Goal: an in-plane stress of -0.961 GPa for SiGe2Sn3 (Imm2), within 0.200 GPa, by adjusting the biaxial strain in the (001) plane. Calculations: PBEsol, GPAW. Runs are possible at -2, -1, +1 and +2 % and at no other settings.

First run: +2 %, result 1.605 GPa. The result so far is too high. Since more stretching needs more tensile stress, I moved to +1 %, which gives 0.835 GPa. By a straight line through the two latest results the target lies at about -1.3 %. At -1 %, the closest available, I get -0.907 GPa. This lies within the tolerance, which ends the search after three runs.